The task was to find a crystal with a shear modulus of 70.43 GPa, within 4.00 GPa, among 11 crystals of space group P6_3/mmc that contain silicon. Calculations used PET-MAD-S 1.6 in UPET, one crystal after another. Earlier calculations gave the formation energy of each candidate. The table lists them.

```
candidate  formation energy (eV/atom)
MgHfSi                         -0.240
Ti3SiGe2                       -0.502
Zr4SiC3                        -0.981
HfTiSi                         -0.552
Ti4SiC3                        -0.994
CuAgSi                          0.234
Ta4SiC3                        -0.686
V4SiC3                         -0.614
Ti3SiB2                        -0.464
Ti2SiN                         -1.331
Zr2RuSi                        -0.346
```

Among crystals of space group P6_3/mmc that contain silicon, a higher formation energy had mostly gone with a lower shear modulus in earlier results. We used this to choose. A first calculation on V4SiC3 gave a shear modulus of 149.39 GPa. Too high. The next candidate needed a higher formation energy. CuAgSi had 0.234 eV/atom and gave 12.35 GPa. Fitting a straight line to the last two results gave a formation energy of about -0.125 eV/atom. The next run was on MgHfSi, with -0.240 eV/atom. The value was 63.23 GPa. The linear estimate gave a formation energy of about -0.307 eV/atom. Zr2RuSi, at -0.346 eV/atom, was the nearest candidate left. Its result was 29.87 GPa. This time the rule of thumb failed. Zr2RuSi was further from the target. So formation energy was not all that counted, and we continued. With the result below the target, HfTiSi is calculated next, as its formation energy of -0.552 eV/atom is lower. This yields 71.10 GPa. This crystal met the target of 70.43 GPa. The search ended.